This study searches 12 crystals that contain arsenic for a band gap of 1.36 eV within 0.06 eV. Each candidate is evaluated in turn with SCAN as implemented in VASP 6.6.1. The geometries used here were obtained from earlier relaxations with PBEsol. Known values of the mean atomic mass for all candidates are summarised as follows.

| candidate | structure | mean atomic mass (u) |
|---|---|---|
| Al3GaIn3As7 | R3m | 72.8 |
| Hf3Ru3BiAs2 | P3 | 133.1 |
| AlGa3As2P2 | Cm | 56.0 |
| AlGaAsP | Pmc2_1 | 50.7 |
| GaIn3SbAs3 | Pmm2 | 95.1 |
| Ga2InAs2P | I-4m2 | 72.5 |
| Al2Ga4As3P3 | Pm | 54.2 |
| In3As2P | P3m1 | 87.5 |
| Ga2In4As5P | Cm | 83.7 |
| AsP | R3m | 52.9 |
| Al6SbAs5 | P31m | 54.9 |
| Al4Sb3As | R3m | 68.5 |

Previous results for crystals that contain arsenic reveal an inverse correlation: those with a higher mean atomic mass mostly exhibit a smaller band gap. This informs the order of evaluation.

The search starts with AsP, yielding 0.00 eV. With the value too low, a lower mean atomic mass is sought, and AlGaAsP (50.7 u) is selected. It returns 1.36 eV. This crystal thus satisfies the target, and the search ends after two runs in total.